Question: which of 13 crystals that contain molybdenum has an effective electron mass of 0.85 mₑ, within 0.05 mₑ? We calculate the effective electron mass one candidate at a time, using PBEsol in CP2K 2026.2. The table below shows the band gap for each candidate. These values come from earlier calculations.

```
candidate,band gap (eV)
CsFeMo2O8 (P-3m1),1.0
CaMoO4 (I4_1/a),3.3
Hf2WMoO10 (Pm),0.9
Ba2WMoO8 (I-4),4.1
HfMoO5 (Pm),0.9
WMoO6 (P42_12),0.5
WMoPb2O8 (I-4),2.7
Ca2ZnMoO6 (I4/m),2.1
Sr2ZnMoO6 (I4/m),2.1
CsMo2BiO8 (P-3m1),3.4
CrMoO6 (Amm2),1.4
Ba2ZnMoO6 (Fm-3m),2.2
W2MoTeO12 (P1),0.9
```

In earlier results for crystals that contain molybdenum, candidates whose band gap is larger mostly have an effective electron mass that is larger. We rely on this when choosing.

First up is Ca2ZnMoO6, with an effective electron mass of 2.05 mₑ.

Above target. The next choice is WMoO6, with a smaller band gap of 0.5 eV. Its result is 0.19 mₑ.

A straight line through the last two results puts the target at a band gap of about 1.1 eV. Of the remaining candidates, CsFeMo2O8 comes nearest (1.0 eV). It gives 1.26 mₑ.

Since the value is too high, we look for a smaller band gap. Hf2WMoO10 has 0.9 eV. It gives 0.83 mₑ.

This is the crystal the search was after. It took four runs to find it.